**Adjustment of strain along [010] under uniaxial stress for a prescribed density of Ga3As2P (Cm)**

Sought: the strain along [010] under uniaxial stress that gives Ga3As2P (Cm) a density of 4.801 g/cm³, within 0.005 g/cm³. All runs were made with MACE-MPA-0 in MACE. No settings other than -2, -1, 0, +1 and +2 % were considered in the calculations.

The search is started at 0 %, where 4.764 g/cm³ is obtained. The next run used −1 %, which gave 4.787 g/cm³. This setting was chosen on the side indicated by physics, since stretching a crystal usually lowers its density and the preceding value was too low.

The target is estimated at about −1.6 % by a straight line through the two latest runs. The nearest setting that can be used is −2 %, and it gives 4.810 g/cm³. The closest result, 4.810 g/cm³, was obtained with −2 %, but it lies outside the tolerance, as does the result for the other neighbouring setting. Of the two settings, −2 % and −1 %, neither reaches 4.801 g/cm³, which lies between their results. Linear interpolation gives about −1.6 %.